For AlH3 (R-3c), the pressure is to be found at which the elastic constant C44 equals 57.90 GPa within 2.00 GPa. Runs are made with PBEsol in Quantum ESPRESSO 7.5. No settings other than 0, 5, 10, 15 and 20 GPa are available for runs.

The first run, at 15 GPa, gives 85.26 GPa. Too high a value is obtained, and with one run alone the direction cannot be judged. A second run at 20 GPa gives 91.47 GPa. The last step went in the wrong direction, so 10 GPa, on the other side, is tried next. It gives 78.20 GPa. On a straight line through the last two results the target lies near -5.3 GPa. This is approximated by 0 GPa, which gives 57.14 GPa. With this result inside the tolerance, the search is complete after four runs.